## Finding the pressure that gives Ta3NbSi4 (Pmmm) a chosen volume per atom

We want the pressure that brings the volume per atom of Ta3NbSi4 (Pmmm) to 14.3 Å³, to within 0.1 Å³. Calculations with r2SCAN in VASP are used to find it. Calculations are available only at the following settings: 0, 5, 10 and 20 GPa.

The first run, at 0 GPa, gives 15.7 Å³. So far the result is too high, and pressure lowers the volume per atom. The search therefore moves to 10 GPa, on the side that corrects this, and obtains 14.9 Å³.

From a straight line through the last two points, the target should lie near 17.5 GPa. The nearest setting we can use is 20 GPa, and it gives 14.3 Å³. That is close enough to 14.3 Å³ to fall within the tolerance, and the search stops after three runs.